For a set of 11 crystals that contain tantalum, the task is to find one with a minimum optical phonon frequency of 60 cm⁻¹, within 3 cm⁻¹. Candidates are calculated one by one with PBE in the unnamed code.

The table below lists the bulk modulus of every candidate, taken from earlier calculations.

```
candidate    structure  bulk modulus (GPa)
TaVN2             Imm2                 326
TaIr3       Cu3Au type                 325
ZrTa2             Fmmm                 144
Ba2TiTaO6       P4/mmm                 164
TaNb2CN2          Imm2                 291
TaMoC2          P4/mmm                 328
LuYTa2O8            C2                 150
TaW2N3           P-6m2                 361
Ti2TaNbRu4        Pmmm                 228
TaWMo2            Cmm2                 254
TaTeO             Cmmm                 132
```

Earlier results for crystals that contain tantalum show that those with a higher bulk modulus mostly have a higher minimum optical phonon frequency. This was used to guide the choice of the next candidate.

TaWMo2 is calculated first, with a result of 99 cm⁻¹. Too high, so a crystal with a lower bulk modulus is tried: ZrTa2, at 144 GPa, which gives 59 cm⁻¹. The result matches the target of 60 cm⁻¹ within the tolerance, so this crystal is the one sought.